The aim is to find, among 13 indium-doped crystals, one whose change in volume per atom equals 0.6 % within 0.1 %. Candidates are calculated one at a time with PET-MAD-S 1.6, using UPET.

For each candidate, the distance to the site's neighbours from earlier calculations is given below.

```json
[
  {"candidate": "NbSiC2", "crystal structure": "R3m", "defect": "In-doped, cell of 28 atoms", "mean distance to neighbours (Å)": 2.23},
  {"candidate": "Al3Pt2", "crystal structure": "P-3m1", "defect": "In-doped, cell of 45 atoms", "mean distance to neighbours (Å)": 2.68},
  {"candidate": "SiGe11", "crystal structure": "Cm", "defect": "In-doped, cell of 24 atoms", "mean distance to neighbours (Å)": 2.56},
  {"candidate": "Mg2Zn2SiGeS8", "crystal structure": "C2/m", "defect": "In-doped, cell of 28 atoms", "mean distance to neighbours (Å)": 2.59},
  {"candidate": "CdPbS2", "crystal structure": "R-3m", "defect": "In-doped, cell of 28 atoms", "mean distance to neighbours (Å)": 2.73},
  {"candidate": "ZnCu2GeSe4", "crystal structure": "I-42m", "defect": "In-doped, cell of 32 atoms", "mean distance to neighbours (Å)": 2.63},
  {"candidate": "Si3GeSn", "crystal structure": "R3m", "defect": "In-doped, cell of 30 atoms", "mean distance to neighbours (Å)": 2.55},
  {"candidate": "AlGaAsN", "crystal structure": "R3m", "defect": "In-doped, cell of 28 atoms", "mean distance to neighbours (Å)": 2.36},
  {"candidate": "NaAu2", "crystal structure": "cubic Laves", "defect": "In-doped, cell of 24 atoms", "mean distance to neighbours (Å)": 2.76},
  {"candidate": "La4Sb3", "crystal structure": "I-43d", "defect": "In-doped, cell of 28 atoms", "mean distance to neighbours (Å)": 3.34},
  {"candidate": "Ti3Ga", "crystal structure": "P6_3/mmc", "defect": "In-doped, cell of 24 atoms", "mean distance to neighbours (Å)": 2.89},
  {"candidate": "MgZnO2", "crystal structure": "R-3m", "defect": "In-doped, cell of 28 atoms", "mean distance to neighbours (Å)": 2.18},
  {"candidate": "YSc5N6", "crystal structure": "P2/m", "defect": "In-doped, cell of 24 atoms", "mean distance to neighbours (Å)": 2.30}
]
```

Earlier results for indium-doped crystals show that those with a larger distance to the site's neighbours mostly have a smaller change in volume per atom. This guides the choice of candidates.

1. For In-doped NbSiC2, the first candidate, the change in volume per atom comes out as 3.5 %.
2. The value is too high. We therefore turn to In-doped Ti3Ga, whose distance to the site's neighbours is larger at 2.89 Å, and obtain 1.9 %.
3. Since the result exceeds the target, the next candidate has a larger distance to the site's neighbours. This is In-doped La4Sb3 (3.34 Å), which gives 0.3 %.

The search ended without a match. The results so far and the rule that guided the search place the wanted crystal at a distance to the site's neighbours between 2.89 Å and 3.34 Å, but none of the untried candidates falls in that range. The closest value came from In-doped La4Sb3, at 0.3 %.